Target: formation energy of -2.0946 eV/atom, tolerance 0.1000 eV/atom, among 13 crystals that contain titanium. Formation energy is computed per candidate, using SevenNet-0 in SevenNet 0.13.0.

Earlier calculations supply mean nearest-neighbour distance for all candidates, listed below.

| candidate | structure | mean nearest-neighbour distance (Å) |
|---|---|---|
| PbTiO3 | P4mm | 1.99 |
| Sr2HfTiO6 | Amm2 | 2.09 |
| TiNbPb2O6 | I4mm | 2.11 |
| TiVSi2Ge2 | C2 | 2.56 |
| Hf2TiGeO8 | P2/m | 1.98 |
| ZrHfTiGeO8 | P2 | 1.94 |
| TiCr3Cu2S8 | R-3m | 2.31 |
| BaTi3O6 | P4/mmm | 2.09 |
| Ti2VSi2 | P4/mbm | 2.47 |
| TiMoN2 | Pmm2 | 2.15 |
| TiNi | Pmma | 2.54 |
| Ti2NO | R-3m | 2.11 |
| TiSiGe | Fdd2 | 2.61 |

Among crystals that contain titanium, earlier results link a larger mean nearest-neighbour distance to a higher formation energy in most cases. The search uses this to pick the next candidate. Starting with TiVSi2Ge2, the formation energy comes out as -0.4133 eV/atom. The result is above target, so TiMoN2, with a smaller mean nearest-neighbour distance of 2.15 Å, is next. It gives -1.0120 eV/atom. Result too high. Next candidate ZrHfTiGeO8, mean nearest-neighbour distance 1.94 Å, smaller than before. Result -2.8702 eV/atom. Line through the last two results: mean nearest-neighbour distance ≈ 2.03 Å. Nearest candidate left is PbTiO3 at 1.99 Å. It gives -2.3635 eV/atom. Result too low. Next candidate BaTi3O6, mean nearest-neighbour distance 2.09 Å, larger than before. Result -2.6975 eV/atom. BaTi3O6 goes the wrong way. Mean nearest-neighbour distance alone does not decide the outcome. Result too low. Next candidate TiNbPb2O6, mean nearest-neighbour distance 2.11 Å, larger than before. Result -2.1520 eV/atom. This crystal meets the target within tolerance. The search stops here.